**Selecting from crystals that contain mercury by their effective hole masses**

The search concerns 12 crystals that contain mercury, and the goal is an effective hole mass of 0.613 mₑ, within 0.070 mₑ. With PBEsol in VASP 6.6.1, the candidates are calculated one at a time. For every candidate the minimum direct gap is already known from earlier calculations. The table below collects these values.

| candidate | minimum direct gap (eV) |
|---|---|
| MgAl4HgO8 (F-43m) | 2.43 |
| MgZn2Hg2Te5 (I-4m2) | 0.34 |
| Li2HgI4 (P-42m) | 1.52 |
| Zn5HgTe6 (P3m1) | 0.46 |
| Cd5HgSeS5 (P3m1) | 0.41 |
| Ag2HgSiTe3S (Cm) | 0.31 |
| Mg5Hg3SeS7 (P3m1) | 0.61 |
| Ba2CdHgO4 (Pmn2_1) | 0.72 |
| ZnHgPbS3 (P3m1) | 0.71 |
| Al3InHg2Se8 (C2) | 1.23 |
| Mg4HgSe2S3 (R3m) | 0.84 |
| MgHgHF3 (Cmcm) | 3.12 |

Among crystals that contain mercury, a larger minimum direct gap has mostly gone together with a larger effective hole mass in earlier results, and the search makes use of this.

1. Calculated first, Ag2HgSiTe3S has an effective hole mass of 0.144 mₑ.
2. The result lies below the target. The next candidate therefore has a larger minimum direct gap, namely Mg4HgSe2S3 at 0.84 eV, and gives 0.316 mₑ.
3. A straight line through the last two results puts the target at a minimum direct gap of about 1.76 eV. Of the crystals left, Li2HgI4 comes nearest, at 1.52 eV, and gives 0.586 mₑ.

Since this falls within the tolerance, the search is complete and this crystal is the answer.